Task: find the biaxial strain in the (0001) plane at which the density of In4Se3S (P3m1) reaches 5.26 g/cm³, within 0.01 g/cm³. Calculations with PBE+D3(BJ) in GPAW answer this. Runs are possible only at -1.5, -0.75, 0, +0.75 and +1.5 %.

Run one: 0 %, giving 5.32 g/cm³. So far the result is too high, and stretching a crystal usually lowers its density. That points to +1.5 %, which gives 5.21 g/cm³. From the last two runs, a linear estimate gives roughly +0.82 %. +0.75 % is the nearest setting on offer, and it yields 5.26 g/cm³. Here the search ends, since the result is within the tolerance.

The table gives every run, in order of execution.

```
strain (%)  density (g/cm³)
0                      5.32
1.5                    5.21
0.75                   5.26
```